Locating the pressure that yields a desired volume per atom for TiAlBi2O6 (Fm-3m)

For TiAlBi2O6 (Fm-3m), we vary the pressure until the volume per atom matches 11.20 Å³ to within 0.03 Å³, calculated with PET-OMat-S in UPET 0.3.1. Only the settings 0, 3, 6 and 9 GPa are admissible for the calculations.

Starting from 0 GPa, the calculation gives 11.71 Å³.
The value obtained so far is too high. It is known that pressure lowers the volume per atom, so the search moves to 6 GPa and obtains 11.35 Å³.
The last two results, joined by a straight line, meet the target at roughly 8.5 GPa. At 9 GPa, the nearest setting, the calculation yields 11.19 Å³.
The search is complete after three runs, since this value matches the target within the tolerance.